Target: an effective hole mass of 1.22 mₑ ± 0.04 mₑ, sought among 8 crystals that contain calcium. Each candidate is a separate PBE calculation in CP2K 2026.2. The calculations use structures previously relaxed with a different method, PBEsol.

Previous calculations supply the band gap of each candidate, shown in the table that follows.

| candidate | structure | band gap (eV) |
|---|---|---|
| CaSc2ZrO6 | P2_1/c | 3.28 |
| Ca3GeSe4 | Pm-3m | 0.76 |
| CaGeSe3 | R3c | 0.98 |
| Ca4ZrO6 | R-3c | 3.55 |
| Ca6SnO8 | Fm-3m | 3.25 |
| Ca2ZrPbO6 | Fm-3m | 2.96 |
| CaZrTiPbO6 | Pmm2 | 2.23 |
| CaTe | rock salt | 1.40 |

Earlier work on crystals that contain calcium suggests that their band gaps and effective hole masses mostly rise together, a larger band gap going with a larger effective hole mass. That guided the selection here.

The first candidate is CaTe, with an effective hole mass of 0.31 mₑ.

The value is below the target, so Ca6SnO8 is chosen for its larger band gap of 3.25 eV. Its result is 1.01 mₑ.

With the result too low, the next choice is Ca4ZrO6, which has a larger band gap (3.55 eV). The calculation gives 1.74 mₑ.

Draw a straight line through the last two results. It reaches the target near a band gap of 3.34 eV. The closest remaining candidate is CaSc2ZrO6 (3.28 eV), and it gives 1.20 mₑ.

That matches 1.22 mₑ closely enough, so the search stops after four runs.